Dependence of the band gap of AlInO3 (R32) on biaxial strain in the (10-10) plane

At which biaxial strain in the (10-10) plane does the band gap of AlInO3 (R32) come to 4.274 eV, within 0.010 eV? The question is addressed by calculations with HSE06@PBE, carried out in GPAW. The calculations start from structures previously relaxed with PBEsol. Because the runs were restricted to -2, -1, 0, +1 and +2 %, intermediate settings are not considered here.

At 0 %, the initial calculation yields 4.231 eV.

Because the value falls short of the target and one run gives no direction, the next calculation is made at -1 %, with the result 4.274 eV.

In total two runs were needed, as this result falls within the tolerance.